This page tracks a search: what share of Te replaced by Se brings the volume per atom of PbTe (rock salt) to 30.3 Å³, to within 0.2 Å³? The calculations use LDA in CP2K. Only 0, 25, 50, 75 and 100 % are available as settings for the runs.

At 75 %, the first calculation yields 28.3 Å³. The value is too low. With only one run we cannot tell the direction, so a second run at 100 % follows and gives 27.0 Å³. Fitting a straight line to the last two runs puts the target near 37 %. We take 25 %, the closest setting, which yields 30.8 Å³. The runs at 25 % and 75 % enclose the target, so we pick 50 % between them and obtain 29.6 Å³. We find no setting that hits 30.3 Å³. The results for 25 % and 50 % sit on either side of it, both outside the tolerance. Of the two, 25 % is closer, with 30.8 Å³. A straight line through both results crosses 30.3 Å³ near 35 %.